For LaGdPd4 (F-43m), I need the biaxial strain in the (001) plane that brings the in-plane stress to 2.1 GPa, within 0.2 GPa. The runs use PET-OMat-S in UPET 0.3.1. Runs are possible at -2, -1, +1 and +2 % only.

The first run, at +1 %, gives 1.1 GPa. I need to correct a value that is too low. Given that more stretching needs more tensile stress, the setting to try is +2 %. It yields 2.0 GPa. That is within the tolerance, so I stop here.